Which of the 11 crystals of space group Cm has a minimum direct gap of 0.718 eV? A result within 0.100 eV is accepted, and the minimum direct gap is obtained for each candidate separately from vdW-DF calculations in SIESTA. Before the values were computed, the structures were relaxed with PBE. The mean atomic mass of each candidate is already known and is listed below.

\begin{tabular}{lr}
\hline
candidate & mean atomic mass (u) \\
\hline
LaLuTa2S8 & 77.69 \\
HfSiGeSnO8 & 43.83 \\
Ga2AsP & 61.34 \\
Al2AsP & 39.96 \\
AlGa4As5 & 68.05 \\
LaYTa2S8 & 70.52 \\
LaScTa2S8 & 66.85 \\
Al3InO6 & 29.18 \\
ScAl3O6 & 22.19 \\
ZrHfSiGeO8 & 41.54 \\
LaTa2AlS8 & 65.36 \\
\hline
\end{tabular}

The selection is guided by earlier results for crystals of space group Cm, in which a higher mean atomic mass mostly accompanies a smaller minimum direct gap.

1. The first candidate is ScAl3O6, and its minimum direct gap is found to be 4.361 eV.
2. The value lies above the target. A candidate with a higher mean atomic mass is therefore needed, and LaYTa2S8, with 70.52 u, is calculated, giving 0.667 eV.

This crystal meets the target within the tolerance, and no further candidates are examined after two runs.